Screening crystals that contain magnesium for a target density

Using PET-OMAD-S in UPET, we calculate the density of one candidate after another from 9 crystals that contain magnesium until one comes within 0.20 g/cm³ of 3.84 g/cm³. The mean atomic mass is already known for every candidate and is listed in the table below.

| candidate | mean atomic mass (u) |
|---|---|
| MgPb2H6 (I4/mmm) | 49.42 |
| MgZnSi2O6 (Cm) | 24.18 |
| Mg3Cu5 (C222) | 48.83 |
| MgH2 (Pa-3) | 8.77 |
| Mg2HgTe2Se (I-4m2) | 97.23 |
| Mg6SiGeSn (Imm2) | 40.58 |
| MgAu3 (Cmmm) | 153.80 |
| BaMgAgGe2 (I-4m2) | 82.95 |
| Mg2Hg2SeS3 (R3m) | 78.12 |

For crystals that contain magnesium, previous results indicate that the density is mostly higher where the mean atomic mass is higher. The search makes use of this when choosing the next crystal.

The first candidate is MgAu3, whose density comes out as 15.21 g/cm³. That is too high, so the next candidate is a crystal with a lower mean atomic mass: MgZnSi2O6, whose mean atomic mass is 24.18 u. It gives 3.94 g/cm³. Since this agrees with 3.84 g/cm³, the crystal sought has been found, after two runs.